### Strain along [010] under uniaxial stress as a control on the mean nearest-neighbour distance of TiIrO4 (Pmmm)

This section traces a search for the strain along [010] under uniaxial stress at which the mean nearest-neighbour distance of TiIrO4 (Pmmm) equals 1.9703 Å, within 0.0009 Å, based on PBE calculations performed in VASP 6.6.1. Calculations are available only at the following settings: -1, 0, +1 and +2 %.

The first run, at 0 %, gives 1.9791 Å. The current value is too high, and the physics offers a clear guide here: stretching a crystal usually moves its atoms apart. Following this, the search turns to -1 %, where the value is 1.9707 Å. This meets the target of 1.9703 Å within the tolerance, which concludes the search after two runs.